## Finding a crystal with a wanted minimum direct gap among crystals of space group P-4m2

Among 8 crystals of space group P-4m2, I looked for one with a minimum direct gap of 1.8 eV, within 0.1 eV, calculating the minimum direct gap with revPBE+D3(BJ) in CP2K 2026.2 for one candidate at a time.

The following table gives the volume per atom of the candidates, taken from earlier calculations.

| candidate | volume per atom (Å³) |
|---|---|
| Zn2SeS | 20.73 |
| Cd2SeS | 26.61 |
| Ga2AsP | 21.19 |
| GaAlSb2 | 28.46 |
| GaAlN2 | 10.81 |
| In2AsP | 26.79 |
| InAlSb2 | 31.33 |
| GaInP2 | 22.52 |

Among crystals of space group P-4m2, a larger volume per atom has mostly gone together with a smaller minimum direct gap in earlier results, and this guided the search.

Starting with GaInP2, I obtained a minimum direct gap of 1.1 eV. The result being too low, the next candidate was Zn2SeS, which has a smaller volume per atom (20.73 Å³). It gave 1.8 eV. This is the crystal I was looking for, so the search ends here.